**Locating a crystal with a specified minimum direct gap among crystals of three elements**

Among 13 crystals of three elements, we look for one whose minimum direct gap lies within 0.080 eV of 2.408 eV. The calculations use PySCF at the B3PW91 level, one candidate at a time. Structural relaxation was carried out separately, using PBEsol, before the properties were calculated. The mean atomic mass of each candidate is already known and is listed below.

| candidate | mean atomic mass (u) |
|---|---|
| Li2SiN2 (I4/mmm) | 14.0 |
| Cd2TeS (P3m1) | 96.1 |
| GaInP2 (P3m1) | 61.6 |
| TiSnO4 (Cmmm) | 38.4 |
| BaAgSb (P6_3/mmc) | 122.3 |
| CdHgS2 (P3m1) | 94.3 |
| TiSnS4 (I-4) | 49.1 |
| In4As3P (Amm2) | 89.4 |
| Al4AsP3 (P-43m) | 34.5 |
| Cd3HgSe4 (P3m1) | 106.7 |
| Al2SbP (P-4m2) | 51.7 |
| Al2SbAs (P3m1) | 62.7 |
| LiInSe2 (P-4m2) | 69.9 |

The choice of candidate is guided by earlier results for crystals of three elements: in these, the mean atomic mass and minimum direct gap mostly move in opposite directions, so a higher mean atomic mass points to a smaller minimum direct gap.

The first candidate is TiSnO4, with a calculated minimum direct gap of 3.502 eV. The result lies above the target. We therefore move to a higher mean atomic mass and try LiInSe2 (69.9 u), which gives 2.430 eV. As this falls within the tolerance, the search ends with this crystal after two runs.